## Ba2TiSnO6 (P4/mmm): choosing the biaxial strain in the (001) plane to obtain a given band gap

To find the biaxial strain in the (001) plane that brings the band gap of Ba2TiSnO6 (P4/mmm) to 1.56 eV within 0.01 eV, a series of PBE calculations was run in VASP 6.6.1. Calculations are, however, available only at -1, -0.5, 0, +0.5 and +1 %, so the answer must be drawn from these settings alone.

Starting at +0.5 %, one obtains 1.61 eV.

The value exceeds the target. Since one run alone does not reveal the direction of change, a further calculation is performed at -0.5 %, yielding 1.70 eV.

On a linear estimate, the target should be met at approximately +1.06 %. The closest setting on offer is +1 %, and there the result is 1.56 eV.

The target of 1.56 eV is thereby met to within the tolerance, and the search stops here.

For reference, every run is gathered in the following table, arranged in the order in which it was made.

| strain (%) | band gap (eV) |
|---|---|
| 0.5 | 1.61 |
| -0.5 | 1.70 |
| 1 | 1.56 |